Calculations with r2SCAN+D4 in VASP 6.6.1 are used to find the pressure at which the mean nearest-neighbour distance of Sr2MgTeO6 (P4/mmm) matches 2.037 Å, with a tolerance of 0.001 Å. Runs were possible at 0, 2, 4 and 6 GPa only, and the discussion below is confined to these settings.

Beginning at 0 GPa, the first run returns 2.052 Å. At 2 GPa, the calculation gives 2.044 Å. This setting was selected because the preceding value was too high and because pressure usually brings the atoms closer together. A linear estimate based on the last two runs places the target near 3.8 GPa. The closest setting that can be used is 4 GPa, and there the result is 2.037 Å. The result agrees with the target of 2.037 Å to within the tolerance, so no further runs are required.